SiSn3O8 (C2/m): setting the mean nearest-neighbour distance by varying the biaxial strain in the (001) plane

For SiSn3O8 (C2/m), the biaxial strain in the (001) plane is sought at which the mean nearest-neighbour distance comes to 1.899 Å (within 0.001 Å). Calculations with PET-OMAD-S in UPET were used for this. The available settings are limited to -1, -0.5, 0, +0.5 and +1 %.

The first run, at 0 %, gives 1.901 Å.

The value so far is too high. Since stretching a crystal usually moves its atoms apart, the next run uses -1 %, which gives 1.896 Å.

A straight line through the last two runs reaches the target at about -0.40 %. The nearest available setting is -0.5 %, which gives 1.899 Å.

That lies within the tolerance, and no further runs were needed.